From a pool of 8 crystals that contain bismuth, one candidate at a time is calculated with PBEsol in VASP 6.6.1, with the goal of finding a shear modulus of 39.20 GPa to within 2.00 GPa.

The table below gives the mean nearest-neighbour distance of each candidate, taken from previous calculations.

<table>
<tr><th>candidate</th><th>structure</th><th>mean nearest-neighbour distance (Å)</th></tr>
<tr><td>NaBiTeSe</td><td>R3m</td><td>3.009</td></tr>
<tr><td>Bi4Te2Se</td><td>R-3m</td><td>3.059</td></tr>
<tr><td>Al5BiP4</td><td>I-4</td><td>2.404</td></tr>
<tr><td>DyPtBi</td><td>half-Heusler</td><td>2.886</td></tr>
<tr><td>YScNi2Bi2</td><td>P-4m2</td><td>2.710</td></tr>
<tr><td>Sr2CaBi2</td><td>P-3m1</td><td>3.331</td></tr>
<tr><td>Ba2BiAsO6</td><td>Fm-3m</td><td>2.128</td></tr>
<tr><td>MgBi2O6</td><td>P-42_1m</td><td>2.074</td></tr>
</table>

Among crystals that contain bismuth, previous calculations show that a larger mean nearest-neighbour distance generally accompanies a lower shear modulus. The selection is informed by this correlation.

The search starts with NaBiTeSe, yielding 18.78 GPa. Since the result lies below the target, the next candidate should have a smaller mean nearest-neighbour distance. The choice is Al5BiP4 (2.404 Å), giving 40.15 GPa. The result agrees with 39.20 GPa within the tolerance, so this crystal is the one sought.